Using PBE in VASP, we go through 10 crystals that contain aluminium one at a time, looking for an elastic constant C11 of 195.14 GPa within 10.00 GPa. Earlier calculations give us the volume per atom of every candidate, listed below.

| candidate | structure | volume per atom (Å³) |
|---|---|---|
| AlNi3C | Pm-3m | 10.7 |
| TiAl2Co2 | I4/mmm | 13.4 |
| Ti3AlSi | Pm-3m | 19.4 |
| Al5AuS8 | F-43m | 18.7 |
| NbAl2Ru3 | P-3m1 | 14.4 |
| Al2NiRh | P4/mmm | 12.9 |
| ZnAl2Se4 | spinel | 21.8 |
| AlB2N3 | I-4m2 | 7.4 |
| AlB2SbP2 | P3m1 | 17.0 |
| GaAl3N4 | P-43m | 10.9 |

Among crystals that contain aluminium, a larger volume per atom mostly goes with a lower elastic constant C11, according to earlier results. That helps us pick the next candidate. The first candidate is ZnAl2Se4, and its elastic constant C11 comes out as 92.75 GPa. Since the result is below the target, we pick Al5AuS8, with a smaller volume per atom of 18.7 Å³. Result: 112.60 GPa. Below the target, so we choose AlB2SbP2, whose volume per atom of 17.0 Å³ is smaller, and obtain 195.73 GPa. This is the crystal we were looking for, found after three runs.